To find at which biaxial strain in the (001) plane the volume per atom of Ti2PdIrSi4 (Pm) comes to 14.99 Å³, within 0.02 Å³, we ran calculations with PBE in VASP. Runs are possible at -3, -1.5, 0, +1.5 and +3 % and at no other setting.

At 0 %, the first calculation gives 14.73 Å³. The value so far is too low. Since stretching a crystal usually gives it more volume, the next run moves to +1.5 %, which gives 14.85 Å³. The straight line through the last two points crosses the target at about +3.3 %. Running at +3 %, the closest available setting, gives 14.98 Å³. This is within the tolerance, so the search ends here after three runs.